Task: find the biaxial strain in the (111) plane at which the in-plane stress of TaCo2 (cubic Laves) reaches -2.39 GPa, within 0.40 GPa. Calculations with PET-OMat-S in UPET. Runs are available only at -1, -0.5, +0.5 and +1 %.

The first calculation, at +1 %, gives 4.09 GPa.

Because more stretching needs more tensile stress, a value that is too high calls for a step toward -0.5 %. Run at -0.5 %: -2.18 GPa.

That meets the tolerance. No further runs needed.